Which share of S replaced by Se gives BiSI (Pnma) the wanted band gap

For BiSI (Pnma), we vary the share of S replaced by Se and calculate the band gap with r2SCAN in VASP until it meets 1.91 eV, within 0.01 eV. We can run calculations only at 0, 25, 50, 75 and 100 %.

We start at 75 % and obtain 1.89 eV. The value lies below the target. A single run gives no direction, so we try 50 % next and obtain 1.91 eV. The result matches the target of 1.91 eV within the tolerance, and the search stops after two runs.